For ZrNb2Pb3O9 (P4mm), the density should reach 8.477 g/cm³, within 0.006 g/cm³. The task is to find the strain along [001] under uniaxial stress at which this happens. Each run is a PBEsol calculation in the unnamed code. Runs are possible only at the following settings: -0.8, 0, +0.8 and +1.6 %.

The first run, at 0 %, gives 8.464 g/cm³. So far the result is too low. Since stretching a crystal usually lowers its density, the next setting should be -0.8 %. The run with -0.8 % gives 8.496 g/cm³. The target of 8.477 g/cm³ cannot be met with the available settings. It lies between the results of the neighbours -0.8 % and 0 %. Both results are outside the tolerance. The nearest is 0 %, at 8.464 g/cm³. The target would be reached at about -0.32 % on a straight line between them.